### How the biaxial strain in the (0001) plane must be set to reach the wanted in-plane stress in In6Au2Sn (P-3m1)

Which biaxial strain in the (0001) plane gives In6Au2Sn (P-3m1) an in-plane stress of −1.296 GPa, within 0.200 GPa? Runs with r2SCAN in VASP settle this. Calculations can only be run at the following settings: -2.4, -1.2, +1.2 and +2.4 %.

A first calculation at −2.4 % yields −2.555 GPa. The value so far is too low. Since more stretching needs more tensile stress, the next setting to try is −1.2 %, which gives −1.176 GPa. Result: −1.2 % gives −1.176 GPa, which meets the target. Two runs were needed in all.